This search goes through 13 crystals that contain sulfur looking for a density of 4.45 g/cm³ (tolerance 0.20 g/cm³). Each candidate is calculated on its own, using WC in SIESTA. For guidance, the mean atomic mass of each candidate, already known:

```
candidate     structure  mean atomic mass (u)
GaCuS2             Ama2                    49
Al2TeS           P4/mmm                    53
Hg2SeS             R-3m                   128
BaNiTeS            Pmm2                    89
Na5LiS6            Amm2                    26
YAuS2              P3m1                    87
ZnPbSeS            P3m1                    96
ZnCu2GeSe2S2     Pmn2_1                    61
Hg5Se4S           I-4m2                   135
AgS4Br           I4_1/a                    53
HfWS5              I4mm                    75
Zr2HfGeS8          C222                    58
Cd4SeS3           P-43m                    78
```

Among crystals that contain sulfur, a higher mean atomic mass mostly goes with a higher density in earlier results. We use that to guide the choice. First candidate: Hg2SeS, with a density of 9.84 g/cm³. Since the value exceeds the target, the next candidate is GaCuS2, whose mean atomic mass is lower at 49 u. Its result is 4.39 g/cm³. That settles it: this is the crystal we were looking for.